The goal is the strain along [0001] under uniaxial stress that brings the minimum direct gap of SrTiSnPbO6 (R3m) to 2.938 eV, within 0.005 eV. We calculate with PBE in VASP 6.6.1. The data set contains runs at -1.5, -0.75, 0, +0.75 and +1.5 % only.

The first run, at +0.75 %, gives 2.882 eV.

That is too low, and one run does not show which way to go, so a second run follows at +1.5 %. It gives 2.845 eV.

Since the result moves away from the target, the next run goes to -0.75 %, on the other side. It gives 2.936 eV.

The target, 2.938 eV, is reached within the tolerance, and the search stops.